# Finding the pressure that gives CaFe2S4 (I4_1/amd) a chosen lattice parameter c

At what pressure does the lattice parameter c of CaFe2S4 (I4_1/amd) come to 11.66 Å, within 0.03 Å? To answer this, we carried out PBE calculations with the unnamed code. Runs could be performed only at 0, 3, 6 and 9 GPa.

Starting at 0 GPa, we obtain 11.19 Å. Because the first run was made at an extreme setting and its value came out too low, the search can move in one direction only. With 6 GPa, the result is 11.65 Å. The result falls within the tolerance, which completes the search after two runs.